Which of 13 crystals of space group Amm2 has a mean nearest-neighbour distance of 1.90 Å, within 0.03 Å? The mean nearest-neighbour distance is calculated for one candidate at a time, with PBE in the unnamed code. For every candidate, the mean atomic mass is known in advance:

| candidate | mean atomic mass (u) |
|---|---|
| Co9Cu | 59.39 |
| Mg2ZnHgO4 | 47.32 |
| TiPN3 | 24.17 |
| GdScSi2 | 64.59 |
| TaWSi2Ge2 | 94.37 |
| TiFe2SnH2 | 46.71 |
| MnCdCu4Sn2S8 | 57.21 |
| Al4NiAgPt2 | 83.08 |
| Cs5LiS6 | 71.99 |
| Sr8Au5Pt3As8 | 119.60 |
| Co9Ag | 63.83 |
| ScNbPb2O6 | 64.83 |
| Al4NiCuPt2 | 77.54 |

We can use a trend here. Earlier results for crystals of space group Amm2 show that the mean nearest-neighbour distance is mostly larger where the mean atomic mass is higher. This points to the next candidate.

The search begins with Co9Cu. It gives 2.48 Å. Too high. We move to a lower mean atomic mass and pick TiPN3 (24.17 u). The result is 1.71 Å. Below target, so the search turns to a higher mean atomic mass. TiFe2SnH2 has 46.71 u and gives 1.89 Å. Close enough. This is the crystal with a result near 1.90 Å, and no more candidates are needed.